**How the biaxial strain in the (001) plane sets the maximum zone-centre phonon frequency without LO shift of Mg3ZnO4 (Cmmm)**

The task: find the biaxial strain in the (001) plane at which Mg3ZnO4 (Cmmm) has a maximum zone-centre phonon frequency without LO shift of 531 cm⁻¹, give or take 2 cm⁻¹. Calculations with PBEsol, run in VASP 6.6.1, will answer it. Keep in mind that runs can only be done at the following settings: -1.2, 0, +1.2 and +2.4 %.

The first calculation, at -1.2 %, gives 570 cm⁻¹. The first run already used a setting at the end of the range, and its value came out too high. That leaves only the settings on one side of it, so the next run uses +1.2 %. It gives 544 cm⁻¹.

Using a straight line through the two latest results, the estimate is about +2.4 %. The closest setting we can use is +2.4 %, and it yields 531 cm⁻¹. This result is close enough to the target of 531 cm⁻¹, and the search stops here after three runs.